Task: among 16 crystals that contain hafnium, find one with a mean nearest-neighbour distance of 1.9327 Å to within 0.0300 Å. Candidates are calculated one after another with SevenNet-0 in SevenNet 0.13.0.

We already have the mean atomic mass for all candidates, listed here:

\begin{tabular}{lrr}
\hline
candidate & structure & mean atomic mass (u) \\
\hline
HfSi2SnO8 & I-4m2 & 40 \\
Sr2ZrHfO6 & C2/m & 54 \\
HfNbO4 & P2\_1/c & 56 \\
KYHf2O6 & Amm2 & 58 \\
Hf4TiCN4 & R3m & 83 \\
HfSiC2 & P6\_3mc & 58 \\
ZrHfW2Mo2 & Imm2 & 138 \\
Hf2CN4 & P-3m1 & 61 \\
HfTaCrN3 & Imm2 & 76 \\
HfVSi4 & Amm2 & 57 \\
ZrHf2SiO8 & Amm2 & 50 \\
HfPbO3 & cubic perovskite & 87 \\
HfSi2GeO8 & C2/m & 36 \\
BaCaHf2O6 & Fm-3m & 63 \\
HfMnCo & Imma & 97 \\
HfZn2SnO6 & R3 & 52 \\
\hline
\end{tabular}

Among crystals that contain hafnium, a higher mean atomic mass mostly goes with a larger mean nearest-neighbour distance in earlier results. We use that to guide the choice.

Sr2ZrHfO6 goes first and gives 2.1803 Å.

Too high, so we chose HfSi2GeO8, with a lower mean atomic mass of 36 u. It gives 1.8356 Å.

Going by a linear estimate, the target sits at a mean atomic mass of about 41 u. We ran HfSi2SnO8 (40 u), the closest left, and got 1.7251 Å.

Not what the rule of thumb predicted: HfSi2SnO8 is further off. Mean atomic mass isn't everything here. On to the next. We are below the target, so we go to HfZn2SnO6, whose mean atomic mass of 52 u is higher. This gives 2.0310 Å.

From a straight line through the last two results, we'd want a mean atomic mass near 48 u. ZrHf2SiO8 comes nearest (50 u) and gives 1.9212 Å.

That matches 1.9327 Å within the tolerance, so this is our crystal.